Searching among films that contain indium for a given band gap

Among 13 films that contain indium, we look for one whose band gap comes to 1.116 eV, allowing 0.100 eV. The band gap is obtained with r2SCAN in VASP, candidate by candidate.

As a starting point, the mean nearest-neighbour distance of each candidate is taken from earlier calculations and shown in the table.

| candidate | crystal structure | film | mean nearest-neighbour distance (Å) |
|---|---|---|---|
| InCd2CuS4(100) | I-42m | 8.5 Å | 2.39 |
| La2InNi2(100) | P4/mbm | 3.8 Å | 2.52 |
| GaIn2SbAs2(100) | Imm2 | 6.5 Å | 2.55 |
| InAgS2(110) | I-42d | 4.2 Å | 2.42 |
| In3AsP2(100) | I4/mmm | 3.9 Å | 2.56 |
| V2In(110) | I4/mmm | 11.2 Å | 2.53 |
| In2TeSe(11-20) | R-3m | 4.2 Å | 2.79 |
| Sc3AlInN5(010) | Imm2 | 4.5 Å | 2.14 |
| GaIn2Sb2As(010) | Imm2 | 11.4 Å | 2.78 |
| ScInO3(11-20) | R3m | 3.4 Å | 2.02 |
| In2O3(100) | C2/m | 5.8 Å | 2.09 |
| Ga2In3P5(100) | C2 | 18.0 Å | 2.42 |
| In2Au(110) | antifluorite | 6.9 Å | 2.83 |

In the search that follows, one guide is the trend seen earlier for films that contain indium: where the mean nearest-neighbour distance is larger, the band gap is mostly smaller.

The first candidate is In3AsP2(100), whose band gap comes out at 0.000 eV.

The result lies below the target. The next candidate therefore has a smaller mean nearest-neighbour distance, namely Sc3AlInN5(010) at 2.14 Å, and gives 1.567 eV.

Being too high, the value points to a larger mean nearest-neighbour distance. Accordingly, InCd2CuS4(100) (2.39 Å) is calculated next, giving 1.149 eV.

That matches the target of 1.116 eV within the tolerance, so this is the crystal that was looked for.